Exercise: searching crystals of two elements for a wanted longitudinal speed of sound

This example searches among 15 crystals of two elements. The goal is a longitudinal speed of sound of 5.814 km/s, within 0.200 km/s. Each run calculates one candidate with PET-OMAD-S in UPET 0.3.1. The table lists the mean nearest-neighbour distance for each candidate. These values come from earlier calculations.

```
candidate,structure,mean nearest-neighbour distance (Å)
In6Te7,P2_1/m,2.926
OsB2,P6_3/mmc,1.970
TiH2,I4/mmm,1.895
MgTe2,Pa-3,2.826
ScN,NiAs type,2.260
NbB,Cmcm,2.139
OsTe2,Pa-3,2.654
Te5Se,P1,2.853
TaAl2,P6/mmm,2.643
LaIr2,cubic Laves,2.864
Ru3Si2,P-3m1,2.412
ScIr,CsCl type,2.761
WN,NiAs type,2.171
Ta8Au,I4/mmm,2.834
NbAs,NiAs type,2.614
```

Earlier results for crystals of two elements show that those with a larger mean nearest-neighbour distance mostly have a lower longitudinal speed of sound. We use this to choose the next candidate.

For ScN, the first candidate, we get 9.288 km/s. The result lies above the target. So we turn to LaIr2, which has a larger mean nearest-neighbour distance of 2.864 Å. Its value is 4.002 km/s. Fit a straight line to the last two results. The target then lies at a mean nearest-neighbour distance of roughly 2.657 Å. So we take OsTe2, whose mean nearest-neighbour distance is 2.654 Å. It gives 4.641 km/s. The result lies below the target. So we turn to Ru3Si2, which has a smaller mean nearest-neighbour distance of 2.412 Å. Its value is 5.958 km/s. The search ends here, since this crystal is the one we looked for.